# Search across crystals that contain sulfur for a given elastic constant C11

The aim is to find, among 15 crystals that contain sulfur, one with an elastic constant C11 of 103.4 GPa within 3.0 GPa. Candidates are calculated one by one using SevenNet-l3i5 in SevenNet 0.13.0.

The candidates and their volume per atom, as found in earlier calculations, are as follows.

```
candidate,volume per atom (Å³)
Zr2Hf2TiS10 (R-3m),18.780
PtS (rock salt),16.571
Cr2CdS4 (spinel),19.659
ZnCd2S3 (I-4m2),24.051
Zn5Cd3S8 (P3m1),22.390
InAg2BS4 (I-4),20.827
ZnCuS2 (P3m1),18.996
Zn2Cd2SeS3 (P3m1),23.985
Mg2Zn2SeS3 (P3m1),22.563
Nb2S5 (I4/mmm),35.400
Sc2GaInS6 (P-3m1),22.887
Mn4SeS3 (P3m1),23.410
Pb3SeS2 (I4/mmm),28.103
Na4SrCS (P-6m2),23.229
Mg3Al2S6 (R3),23.637
```

The choice of candidate is guided by earlier results for crystals that contain sulfur: in these, the volume per atom and elastic constant C11 mostly move in opposite directions, so a larger volume per atom points to a lower elastic constant C11. We begin with Nb2S5, which gives 61.0 GPa. The last result is short of the target, so the search moves to Pb3SeS2, which has a smaller volume per atom (28.103 Å³). It returns 79.8 GPa. From the last two results, a linear estimate places the target at about 18.943 Å³ in volume per atom. Among those left, ZnCuS2 is nearest, with 18.996 Å³, and returns 101.7 GPa. That matches the target within the tolerance, and the search stops.